For HfSi2Ge3N8 (Pm), the share of Ge replaced by Zr is varied until the mean nearest-neighbour distance is within 0.005 Å of 1.855 Å. All runs use PET-OMat-S+D3(BJ) in UPET 0.3.1. No runs are provided outside the set 0, 33.3, 66.7 and 100 %.

At 0 %, the first calculation yields 1.805 Å.

The search started at an end of the setting range. That run gave a value below the target, so the remaining candidates all lie on one side of it. 66.7 % is next and gives 1.853 Å. This is within the tolerance, and the search ends.